## Adjustment of the band gap of TiSiC2 (P6_3mc) by biaxial strain in the (0001) plane

This entry records the search for the biaxial strain in the (0001) plane at which the band gap of TiSiC2 (P6_3mc) reaches 1.79 eV, within 0.01 eV. Each run is an mBJ calculation performed in VASP. The crystal structures had been relaxed with PBEsol before these calculations were performed. Calculations are available only at the following settings: -1.5, 0, +1.5 and +3 %.

A first calculation at 0 % returns 1.73 eV. Being too low, this value calls for a second run, since the direction cannot be inferred from one point. At −1.5 % the result is 1.66 eV.

A straight line through the last two runs reaches the target at about +1.3 %. The nearest available setting is +1.5 %, which gives 1.79 eV. With this result inside the tolerance, the search is complete after three runs.